### Candidate crystals of two elements for a prescribed minimum direct gap

Which of 10 crystals of two elements has a minimum direct gap of 0.455 eV, within 0.100 eV? Calculations with PBEsol in Quantum ESPRESSO 7.5 are run for one candidate at a time. The geometries used here come from an earlier relaxation with PBE.

For each candidate the mean atomic mass is known in advance, as listed below.

```
candidate  structure  mean atomic mass (u)
SiO2        fluorite                 20.03
Ga6Se7        P2_1/m                 74.70
CdSe2           Pa-3                 90.12
WO3             Cmcm                 57.96
PbSe       rock salt                143.09
Nb2O5           C2/m                 37.97
AlAs        wurtzite                 50.95
NaGe        I4_1/acd                 47.81
FeP2            Pnnm                 39.26
AlN         P6_3/mmc                 20.49
```

For crystals of two elements, the minimum direct gap has mostly decreased as the mean atomic mass increased in earlier results. The choice of the next candidate follows this pattern.

1. WO3 is calculated first. The result is 1.580 eV.
2. The value exceeds the target, so the search moves to a higher mean atomic mass. The next candidate, CdSe2, has 90.12 u. It yields 0.622 eV.
3. This result is too high. A crystal with a higher mean atomic mass is taken next. This is PbSe, with a mean atomic mass of 143.09 u, and it gives 0.354 eV.

The search ends without a match. The results so far and the rule that guided the search put the mean atomic mass of the wanted crystal between 90.12 u and 143.09 u. None of the untried candidates falls in that range. The closest result was that of PbSe, at 0.354 eV.